### Dependence of the band gap of GaN (wurtzite) on biaxial strain in the (0001) plane

To locate the biaxial strain in the (0001) plane that brings the band gap of GaN (wurtzite) to 1.916 eV (tolerance 0.010 eV), we carried out a series of LDA calculations with FLEUR. These calculations were performed on structures relaxed earlier with PBEsol. Calculations are available only at the following settings: 0, +0.8, +1.6 and +2.4 %.

At 0 %, the calculation gives 1.948 eV.
The first run used the extreme setting and returned a value that was too high. This left settings on a single side of it, of which +1.6 % was tried next. The result was 1.766 eV.
The target lies between the results at 0 % and +1.6 %, so the next run was made at +0.8 %. It gives 1.880 eV.
Between the neighbouring settings 0 % and +0.8 %, the computed values enclose the target of 1.916 eV, yet both lie outside the tolerance. The best available result is therefore that of 0 %, 1.948 eV. On linear interpolation, the target would be reached at approximately +0.38 %.